The search varies the pressure until the maximum zone-centre phonon frequency without LO shift of Cd (hcp) matches 117 cm⁻¹ within 2 cm⁻¹, using PBEsol in VASP 6.6.1. Only the settings 0, 2, 4 and 6 GPa are available for this search.

The initial setting is 0 GPa, and the result is 104 cm⁻¹. The opening run takes the outermost setting and falls short of the target. No setting lies further out, so the next candidate is 4 GPa. It gives 128 cm⁻¹. A linear estimate from the last two runs puts the target near 2.2 GPa. The run at 2 GPa, the closest setting available, gives 118 cm⁻¹. This result is close enough to 117 cm⁻¹, and the search ends after three runs.